Screening of crystals that contain arsenic for a given density

This report covers a search among 12 crystals that contain arsenic for a density of 10.201 g/cm³ within 0.200 g/cm³. Each candidate is calculated separately with PBEsol in VASP. The mean atomic mass is already known for all candidates and is listed as follows.

| candidate | structure | mean atomic mass (u) |
|---|---|---|
| ZnSiAs2 | R3m | 61 |
| B6AsP2N3 | Cm | 20 |
| SbAs2P | Pm | 76 |
| Au4Pb2SbAsP2 | Cm | 146 |
| InCdAsTe | R3m | 107 |
| BaSrCdAs2 | P3m1 | 97 |
| Li2AlGa2As | P3m1 | 43 |
| BaSrPt2AsP | P3m1 | 120 |
| B2SbAs | P3m1 | 55 |
| Y2AsPSe8 | I-4m2 | 76 |
| CeNi2As2 | I4/mmm | 81 |
| Ga3Sb2As | P-4m2 | 88 |

In earlier results for crystals that contain arsenic, mean atomic masses and densities mostly moved in the same direction: a higher mean atomic mass, a higher density. This trend guides the selection here. First candidate: B2SbAs. Calculated density: 5.752 g/cm³. The value falls short of the target. Next is BaSrPt2AsP, which has a higher mean atomic mass (120 u). Result: 8.491 g/cm³. Too low. Moving to a higher mean atomic mass, Au4Pb2SbAsP2 (146 u) is calculated and yields 10.218 g/cm³. This crystal meets the target, and no further candidates need to be checked.